**Biaxial strain in the (10-10) plane required for a given in-plane stress of MgZnSeS (R3m)**

Question: at which biaxial strain in the (10-10) plane does the in-plane stress of MgZnSeS (R3m) reach 1.00 GPa, within 0.20 GPa? Calculations with PBEsol in VASP 6.6.1 are used to answer it. For this search, runs are limited to -2, -1, +1 and +2 %.

The search starts at −2 %, which gives −1.95 GPa. −1 % is chosen next because the value so far is too low and more stretching needs more tensile stress. It gives −0.97 GPa. The last two runs define a straight line that meets the target at about +1.0 %. At +1 %, the nearest setting available, the result is 0.95 GPa. With this result inside the tolerance of the target, the search is complete.